Problem: at which strain along [001] under uniaxial stress does the Fermi velocity of In (I4/mmm) reach 15.73 ×10⁵ m/s, within 0.01 ×10⁵ m/s? We answer this with calculations using PBEsol in VASP. Runs are possible only at the settings 0, +1, +2 and +3 %.

At 0 %, the calculation gives 15.96 ×10⁵ m/s. The first setting lies at the end of the range. Its value is too high. So the search continues on the one side that is left, with +1 %. This gives 15.91 ×10⁵ m/s. The last step went the right way, but not far enough. We continue to +2 %. This gives 15.83 ×10⁵ m/s. We draw a straight line through the last two results. It meets the target near +3.2 %. We run at +3 %, the closest setting, and get 15.73 ×10⁵ m/s. The value matches the target within the tolerance. The search is complete after four runs.